The question here is at which biaxial strain in the (001) plane the in-plane stress of WSiGe (I4mm) reaches 8.031 GPa, within 0.800 GPa. We'll answer it with PET-OMat-S calculations in UPET 0.3.1. Keep in mind that the choices are -2, -1, +1 and +2 %. We can't do a run at any other setting.

At +1 %, the result is 4.034 GPa.

So far the result is too low. The physics helps here: more stretching needs more tensile stress. Following that, we pick +2 %, which comes out at 7.829 GPa. This result meets the target within the tolerance, and with two runs made, we're finished.